This section records a search for the biaxial strain in the (0001) plane at which the volume per atom of Mg3Sb2 (P-3m1) equals 24.619 Å³ to within 0.090 Å³. All runs used SevenNet-l3i5+D3(BJ) in SevenNet. Calculations are possible at -3, -1.5, 0, +1.5 and +3 % only, and at no other setting.

A first calculation at 0 % gives 25.491 Å³. The current value is too high. From physics, stretching a crystal usually gives it more volume. The next setting is therefore -3 %, and there the value is 24.559 Å³. This meets the target: at -3 % the result is 24.559 Å³, after two runs in all.